The band gap of crystals that contain aluminium and the search for a target value

For 10 crystals that contain aluminium, a band gap of 0.56 eV is sought, within 0.10 eV. One candidate at a time is calculated, using LDA in SIESTA. The crystal structures were relaxed beforehand with PBEsol. This is a different method.

Known values of mean atomic mass are given for all candidates in the following table.

```
candidate          mean atomic mass (u)
AlCuIr (P3m1)                      94.2
Al2BN3 (P6_3mc)                    17.8
Al2CuAg (Pmmm)                     56.3
Al2GaIn2N5 (Imm2)                  42.3
MgZrAl2O6 (Imm2)                   26.5
Al2SbP (P-4m2)                     51.7
Zr4MnAl7 (Amm2)                    50.7
AlNiCu (I4mm)                      49.7
Al2GaInSb4 (Cm)                    90.7
AlCo2Cu2 (Imm2)                    54.4
```

For crystals that contain aluminium, earlier results indicate that a higher mean atomic mass mostly goes with a smaller band gap. The candidates are chosen with this in mind.

First, Al2GaIn2N5 is calculated. The result is 1.19 eV.

This is too high. So a crystal with a higher mean atomic mass is taken next: Al2SbP, with 51.7 u. It gives 0.53 eV.

This crystal is accordingly the one looked for, and no further crystals are examined.